Search over thickness of a film with (10-10) faces for a set mean nearest-neighbour distance in Ag (hcp)

For Ag (hcp), the question is which thickness of a film with (10-10) faces gives a mean nearest-neighbour distance of 2.8640 Å, to within 0.0020 Å. It is answered with EAM calculations in LAMMPS. Calculations are restricted to 4.9, 7.4, 9.9 and 12.3 Å, with no values in between.

First run: 2.8302 Å at 4.9 Å. Because the opening run sat at an extreme of the range and fell short, the search can move in one direction only. 7.4 Å is next and yields 2.8506 Å. The last step went the right way but not far enough, so the next run is at 12.3 Å. It gives 2.8642 Å. The result is close enough to the target, and no further runs are needed.